Adjusting biaxial strain in the (010) plane to reach a set strain normal to the plane for Pt2SiGe (Pmn2_1)

At which biaxial strain in the (010) plane does the strain normal to the plane of Pt2SiGe (Pmn2_1) come to -0.640 %, within 0.100 %? This is determined by calculations with PBE in GPAW 26.7.0. Runs can only be made at the following settings: -1, -0.5, +0.5 and +1 %.

Starting at +1 %, the result is -1.127 %. Status: the value is too low. It is known that a crystal that is stretched in a plane usually gets thinner across it. Setting -0.5 % lies on the side this indicates, and its result is 0.588 %. The last two runs, joined by a straight line, point to roughly +0.57 %. Run at +0.5 %: -0.576 %. This agrees with the target within tolerance, which ends the search.